The aim was a density of 5.02 g/cm³ for ZnCd5SeS5 (P3m1), with a tolerance of 0.01 g/cm³, reached by varying the pressure. All runs were done in LAMMPS 22 Jul 2025 at the Stillinger-Weber level. Runs were available for 0, 0.5, 1 and 1.5 GPa, and only for these.

Starting at 0 GPa, the calculation returned 4.91 g/cm³. The result up to this point was too low, and pressure raises the density. The search accordingly moved to 0.5 GPa, where the value was 4.95 g/cm³.

From the last two runs, a linear estimate placed the target near 1.37 GPa. Since 1.5 GPa was the closest available setting, it was used, giving 5.03 g/cm³. This lay close enough to 5.02 g/cm³, and the search was ended after three runs.